We seek the pressure at which LuAl2BiO6 (P4/mmm) attains a lattice parameter a of 5.2228 Å to within 0.0040 Å, determining it through PBE calculations in Quantum ESPRESSO. Only the settings 0, 2.5, 5, 7.5 and 10 GPa are accessible to the calculations, which restricts the comparison to these points.

The opening run is made at 10 GPa and returns 5.2017 Å. The result so far was too low, and since pressure usually shortens the lattice parameters, the next run used 5 GPa, which gave 5.2402 Å. On a linear estimate the target lies at about 7.3 GPa, and at 7.5 GPa, the nearest setting available, one obtains 5.2206 Å. This value is within the tolerance of the target, so no further runs were needed, and the search was complete after three runs.